Which biaxial strain in the (001) plane gives SiS2 (I-42d) the minimum direct gap we want

What biaxial strain in the (001) plane puts the minimum direct gap of SiS2 (I-42d) at 4.520 eV? Within 0.009 eV is good enough. We try settings one by one with PBEsol0 in VASP 6.6.1. One thing to know: the crystal structures came from an earlier relaxation with LDA. We can't pick any setting we like. We can run at -1.5, -0.75, 0, +0.75 and +1.5 %, and only there.

First run: −1.5 %. Result: 4.386 eV.
The first run used the extreme setting. Its value came out too low. That leaves one direction. We try 0 % and get 4.471 eV.
The straight line through the last two results reaches the target near +0.86 %. So next is +0.75 %, the closest we have. That gives 4.516 eV.
That is close enough to 4.520 eV. The search is done after three runs.